For CuAu3Sn4 (C2/m), the in-plane stress depends on biaxial strain in the (001) plane. The aim is a value of 0.93 GPa, within 0.20 GPa. The calculations are done with optB88-vdW in SIESTA. The settings at which a calculation may be performed are restricted to -2, -1, +1 and +2 %.

A first calculation at +2 % gives 1.70 GPa. So far the result was too high. It is known that more stretching needs more tensile stress. That pointed to -1 % as the next setting. The run gave -0.90 GPa. Draw a straight line through the last two results. It meets the target near +1.1 %. The closest setting is +1 %, which gives 0.86 GPa. The target is met within the tolerance. That ends the search after three runs.